Search over 11 crystals that contain aluminium for a band gap of 3.22 eV, within 0.20 eV. One revPBE calculation per candidate, run in Quantum ESPRESSO. The crystal structures had been relaxed with PBEsol before these calculations.

Already available for all candidates is the mean atomic mass:

```
candidate    structure  mean atomic mass (u)
LaYAl2O6           R32                  37.8
YAl2InN4          Pmm2                  39.2
TiTaAl3Co3        Pmm2                  60.8
Al4Co2NiPt      P4/mmm                  59.9
Nb3Al            Pm-3n                  76.4
BaAlBO3F2        P-62c                  32.6
AlGaO3            P2_1                  28.9
Al2GaInO6           R3                  33.5
AlInSbAs          Pmm2                  84.6
AlGa3P4          P-43m                  45.0
Al4GaBi3O12         R3                  49.8
```

For crystals that contain aluminium, earlier results link mean atomic mass and band gap: where the mean atomic mass is higher, the band gap is mostly smaller. This sets the order of the search.

TiTaAl3Co3 is calculated first and gives 0.00 eV. Too low. Al2GaInO6, whose mean atomic mass is 33.5 u, is lower in mean atomic mass and gives 3.23 eV. This crystal meets the target within the tolerance. The search stops here.